Target mean nearest-neighbour distance: 2.60 Å, within 0.03 Å. Candidates: 11 crystals that contain tin. Calculated one by one, AM05, VASP 6.6.1. Mean atomic mass for all candidates, known beforehand:

| candidate | mean atomic mass (u) |
|---|---|
| MnInNiSn (F-43m) | 86.8 |
| SnGeSiC (Pmm2) | 57.9 |
| VGeSnC (P3m1) | 63.6 |
| LiMgSn (half-Heusler) | 50.0 |
| Sc3Mn3Sn2 (P-6m2) | 67.1 |
| Sn2SeS (P4/mmm) | 87.1 |
| SnAsO3 (Fm-3m) | 48.3 |
| TiSn3Se2S6 (Cm) | 62.9 |
| Ca2TiSnO6 (P4/mmm) | 34.3 |
| Cu5AuSn6 (P-3m1) | 102.2 |
| ScAuSn (half-Heusler) | 120.2 |

For crystals that contain tin, a higher mean atomic mass mostly goes with a larger mean nearest-neighbour distance. That is from earlier results. We use it to pick the next candidate. First calculation, ScAuSn: 2.78 Å. The value is too high. With a lower mean atomic mass of 102.2 u, Cu5AuSn6 is next and gives 2.60 Å. The crystal we looked for is found. The search ends.